## Ba3WS6 (Fm-3m): adjusting pressure to reach a wanted volume per atom

The question is at which pressure the volume per atom of Ba3WS6 (Fm-3m) reaches 27.667 Å³, to within 0.100 Å³. We answer it by calculation with r2SCAN in VASP. We should keep in mind that runs can only be made at the following settings: 0, 1.5, 3 and 4.5 GPa.

At 0 GPa, the starting point, the result is 29.045 Å³.
The value so far is too high. Since pressure lowers the volume per atom, the next setting should lie on the side this indicates, and so we take 1.5 GPa, which gives 28.279 Å³.
If we draw a straight line through the last two points, it meets the target near 2.7 GPa. We take 3 GPa, the closest setting we have, and obtain 27.608 Å³.
That meets the tolerance, and we can stop after three runs.

Set out in sequence, the runs just described are as follows.

| pressure (GPa) | volume per atom (Å³) |
|---|---|
| 0 | 29.045 |
| 1.5 | 28.279 |
| 3 | 27.608 |